# Searching among crystals that contain aluminium for a prescribed density

This section follows a search among 12 crystals that contain aluminium for a density of 5.786 g/cm³, within 0.200 g/cm³, in which the candidates are calculated one at a time with HSE06 in VASP 6.6.1.

For guidance we have the mean atomic mass of each candidate, which is known in advance and given in the following table.

| candidate | mean atomic mass (u) |
|---|---|
| NaAl2AgSe4 (I-4) | 63 |
| MgZn2Al3Sb3Te3 (Cm) | 82 |
| ZnAlNO (Pmc2_1) | 31 |
| Sr2TaAlO6 (Fm-3m) | 48 |
| Al4CSN2 (I-42m) | 23 |
| AlIr (CsCl type) | 110 |
| AlGaAg2O4 (P-6m2) | 47 |
| Al2Cu (I4/mmm) | 39 |
| Mg2AlAgS4 (Aem2) | 39 |
| Al4SeC2S (I-4) | 30 |
| AlCdCuHgSe4 (I-4) | 90 |
| TaAl3 (I4/mmm) | 65 |

For crystals that contain aluminium, earlier results suggest a simple guide: a higher mean atomic mass usually comes with a higher density. The choice of candidates follows this rule.

We begin with NaAl2AgSe4, for which the calculation gives 4.056 g/cm³. This is too low, so a crystal with a higher mean atomic mass comes next: MgZn2Al3Sb3Te3, whose mean atomic mass is 82 u. It gives 4.552 g/cm³. Being too low, this points towards a higher mean atomic mass. The candidate AlCdCuHgSe4, with a mean atomic mass of 90 u, gives 5.916 g/cm³. This meets the target 5.786 g/cm³ within the tolerance, and the search among the crystals concludes after three runs.